## Setting the effective hole mass of WMoSeS3 (P3m1) through the biaxial strain in the (0001) plane

The task was to find, by calculation with LAK in VASP, the biaxial strain in the (0001) plane at which WMoSeS3 (P3m1) has an effective hole mass of 0.69 mₑ within 0.01 mₑ. These values were computed on structures that had already been relaxed with r2SCAN+D3(BJ). Keep in mind that we can run it at -1.2, 0, +1.2 and +2.4 %, and at no other setting.

Starting at 0 %, the result was 0.72 mₑ.
This is above the target, but a single run doesn't show which way to move. A second run at −1.2 % gave 0.78 mₑ.
This was the wrong direction. Trying +2.4 % on the other side instead gave 0.63 mₑ.
The linear estimate from the two latest runs is about +1.0 %. At +1.2 %, the nearest setting available, the result was 0.67 mₑ.
0 % and +1.2 % are neighbouring settings, and the target of 0.69 mₑ lies between their results, but neither comes within the tolerance. The closer of the two is +1.2 %, at 0.67 mₑ. A straight line between the two results would reach 0.69 mₑ at about +0.7 %.